In this example we had 14 crystals of three elements and wanted to find one with a Fermi velocity of 3.73 ×10⁵ m/s, within 0.30 ×10⁵ m/s. We calculated the Fermi velocity with PBE+D3(BJ) in CP2K, one candidate at a time. For each candidate, the mean nearest-neighbour distance was available from earlier calculations, and we gathered these values into the table below.

```
candidate     structure  mean nearest-neighbour distance (Å)
Ag2HgBi           F-43m                               3.0617
InAgAu2           P-6m2                               2.7601
SrGeAs2            P3m1                               2.5529
BaAlSi            P-6m2                               2.8325
Hg2AsI             P3m1                               2.8216
InAgAu2           F-43m                               2.8656
GaSbP2            P-4m2                               2.4523
CuSnO2               Pm                               2.0900
Hg2PF               R3m                               2.4923
AgAu2Sb           P-6m2                               2.7771
Hg2AsBr            R-3m                               2.8664
MgAuSn     half-Heusler                               2.7973
CdSiN2            P-6m2                               1.9620
Ga2SbN            P-4m2                               2.2110
```

Among crystals of three elements, a larger mean nearest-neighbour distance had mostly gone together with a higher Fermi velocity in earlier results. This pattern helped us decide which candidate to try. We started with GaSbP2. Its Fermi velocity was 5.40 ×10⁵ m/s. Since the value was too high, the next candidate needed a smaller mean nearest-neighbour distance. We took Ga2SbN (2.2110 Å), which gave 6.37 ×10⁵ m/s. Here the rule of thumb failed: the result for Ga2SbN was further from the target than before. Other things besides the mean nearest-neighbour distance played a part, so we went on. Since the value was too high, the next candidate needed a smaller mean nearest-neighbour distance. We took CdSiN2 (1.9620 Å), which gave 3.75 ×10⁵ m/s. This crystal met the target of 3.73 ×10⁵ m/s within the tolerance, so we stopped.